A search over biaxial strain in the (0001) plane for a target strain normal to the plane of Se (P3_221)

Using PBE+D3(BJ) in VASP 6.6.1, we look for the biaxial strain in the (0001) plane at which the strain normal to the plane of Se (P3_221) comes to −0.74 %, with a tolerance of 0.10 %. The calculations are possible at -2, -1, +1 and +2 % and at no other setting.

The first run, at +1 %, gives −0.49 %. The current value is too high, and a crystal that is stretched in a plane usually gets thinner across it. The next setting is therefore +2 %. It returns −1.01 %. Settings +1 % and +2 % sit next to each other, and their results enclose −0.74 %. Neither one is close enough, so the search ends without a match. The nearest result comes from +1 % (−0.49 %). Interpolating linearly between them gives about +1.5 %.